Share of V replaced by Nb as a means of setting the lattice parameter c of VB2 (P6/mmm)

Calculations with SevenNet-l3i5 in SevenNet are used to locate the share of V replaced by Nb at which the lattice parameter c of VB2 (P6/mmm) reaches 3.33 Å to within 0.02 Å. Runs are limited to 0, 33.3, 66.7 and 100 %, and no intermediate settings are available.

At 0 %, the starting point, the result is 3.03 Å. At the extreme setting used first, the value was too low. Settings on one side are therefore the only ones left, and 33.3 % was tried next. It gave 3.16 Å. A straight line through the last two runs reaches the target at about 77 %. The nearest available setting is 66.7 %, which gives 3.26 Å. The last two results define a straight line that meets the target at about 90 %. At 100 %, the nearest setting available, the value is 3.34 Å. The result is within the tolerance of the target value, so no further runs are needed.

The table below gives the complete set of runs described here, in chronological order.

\begin{tabular}{lr}
\hline
share replaced (\%) & c (Å) \\
\hline
0 & 3.03 \\
33.3 & 3.16 \\
66.7 & 3.26 \\
100 & 3.34 \\
\hline
\end{tabular}